Crystals of space group Fd-3m screened by minimum direct gap

Among 11 crystals of space group Fd-3m, one with a minimum direct gap of 1.1 eV, within 0.1 eV, was sought. Each candidate was calculated in turn with HSE06@PBE in GPAW. Before these calculations, all structures were relaxed with PBE.

The mean atomic mass was available for all candidates before the search and is shown in the following table.

| candidate | mean atomic mass (u) |
|---|---|
| Nb2Pb2O7 | 64.75 |
| Hf3N4 | 84.50 |
| SiO2 | 20.03 |
| Ba2Ta2O7 | 68.05 |
| Ga2Ge2O7 | 36.06 |
| SnO2 | 50.24 |
| Si3N4 | 20.04 |
| SnSe2 | 92.22 |
| Ca2Ta2O7 | 50.37 |
| Cd2Sb2O7 | 52.76 |
| SnS2 | 60.94 |

In earlier results for crystals of space group Fd-3m, those with a higher mean atomic mass mostly had a smaller minimum direct gap, and this trend guided the search.

The search started from Ca2Ta2O7, which gave 4.2 eV. Being too high, this pointed to a crystal with a higher mean atomic mass. The choice was Hf3N4, with 84.50 u, and it gave 2.2 eV. This was too high, so a crystal with a higher mean atomic mass came next: SnSe2, with a mean atomic mass of 92.22 u. It gave 1.1 eV. The value was within the tolerance, so this crystal was taken as the result of the search.